Searching among crystals of space group P-1 for a prescribed formation energy

Among 12 crystals of space group P-1, we look for one whose formation energy comes to -1.3293 eV/atom within 0.0800 eV/atom, calculating the formation energy with PBE in CP2K for one candidate after another. Earlier calculations provide the mean nearest-neighbour distance for every candidate, as collected below.

```
candidate    mean nearest-neighbour distance (Å)
CsSb2S4                                    2.575
RbSb2S4                                    2.561
K4SnO4                                     2.318
TiWMoSnS8                                  2.439
CaZrC4                                     1.667
Zr7N4O8                                    2.106
Zr7As4O8                                   2.224
Ba3Ge2B6O16                                1.618
ZrHfSn2O8                                  2.093
Ta2NbWO8                                   2.007
Zr7P4O8                                    2.209
Ba3Sn2B6O16                                1.631
```

Previous calculations on crystals of space group P-1 indicate that the formation energy is mostly higher where the mean nearest-neighbour distance is larger. This relation, limited to crystals of space group P-1, is used to choose the next candidate.

For the first candidate, CaZrC4, the formation energy is found to be -0.0485 eV/atom. As the last result is too high, we move to Ba3Ge2B6O16, whose mean nearest-neighbour distance is smaller at 1.618 Å, and obtain -2.4359 eV/atom. Since the result falls short of the target, we turn to a larger mean nearest-neighbour distance and take Ba3Sn2B6O16, with 1.631 Å, which gives -2.3374 eV/atom. Taken together, the results so far and the rule that guided the search place the wanted crystal at a mean nearest-neighbour distance between 1.631 Å and 1.667 Å. None of the candidates not yet computed falls within that interval, so the search ends here without a match. The closest result was that of Ba3Sn2B6O16, at -2.3374 eV/atom.